The task is to find, among 9 crystals that contain nitrogen, one with a band gap of 3.38 eV within 0.10 eV. The band gap is calculated with PBE+D3(BJ) in PySCF, candidate by candidate. The crystal structures were relaxed beforehand with PBE.

Known mean atomic masses of the candidates:

| candidate | mean atomic mass (u) |
|---|---|
| AlGaInB3P3N3 (P3) | 32 |
| AlN (zinc blende) | 20 |
| AlGaInN3 (P3m1) | 42 |
| Si3N4 (Fd-3m) | 20 |
| Al2GaB3P3N3 (P31m) | 24 |
| GaAlN2 (P-4m2) | 31 |
| InN (wurtzite) | 64 |
| Si3N4 (P6_3/m) | 20 |
| AlN (wurtzite) | 20 |

The choice is guided by earlier results for crystals that contain nitrogen: there, a higher mean atomic mass mostly means a smaller band gap.

The first calculation, for GaAlN2, gives 2.68 eV. Too low. We move to a lower mean atomic mass and take Al2GaB3P3N3 (24 u), which gives 1.04 eV. Contrary to the rule of thumb, Al2GaB3P3N3 moved the result away from the target. Mean atomic mass alone does not decide it, and we go on. Since the value is too low, we pick AlN (zinc blende), whose mean atomic mass is lower at 20 u. The result is 3.31 eV. This crystal is therefore the one looked for. Search complete after three runs.